GePb2C (R3m): setting the mean nearest-neighbour distance through the choice of strain along [0001] under uniaxial stress

The aim was a mean nearest-neighbour distance of 2.450 Å for GePb2C (R3m), to within 0.001 Å, by adjusting the strain along [0001] under uniaxial stress. The calculations used PET-OMat-S in UPET 0.3.1. Please keep in mind that only -0.75, 0, +0.75 and +1.5 % can be computed. Intermediate settings are not accessible.

At +0.75 %, the calculation gives 2.455 Å. At this point the result is too high. It is known that stretching a crystal usually moves its atoms apart, so the search moves to −0.75 %. This gives 2.450 Å. This agrees with 2.450 Å within the tolerance, so no further runs are needed.